**Search over strain along [0001] under uniaxial stress for a target mean nearest-neighbour distance of Al5Cu (P-3m1)**

The question was at which strain along [0001] under uniaxial stress the mean nearest-neighbour distance of Al5Cu (P-3m1) reached 2.7532 Å, within 0.0010 Å. I answered it with calculations using EAM in LAMMPS 22 Jul 2025. I was limited to runs at -4.5, -3, -1.5 and 0 %, so no intermediate settings were tried.

Starting at −1.5 %, I got 2.7443 Å.
With the result too low, I used the fact that stretching a crystal usually moves its atoms apart to pick the side of the next step. 0 % gave 2.7532 Å.
That was within the tolerance of the target, so the search stopped there.